To find the biaxial strain in the (001) plane giving Ni4SiGe3 (Pm) a strain normal to the plane of -1.118 % (tolerance 0.200 %), a series of PBEsol calculations was carried out in VASP. Runs can be carried out at -2, -1, +1 and +2 %, and nowhere in between.

The initial calculation, at -2 %, returns 2.336 %. At this stage the result is too high. It is known that a crystal that is stretched in a plane usually gets thinner across it, so the search moved to +1 %, which gave -1.138 %. As this is within the tolerance around the target, the search ends.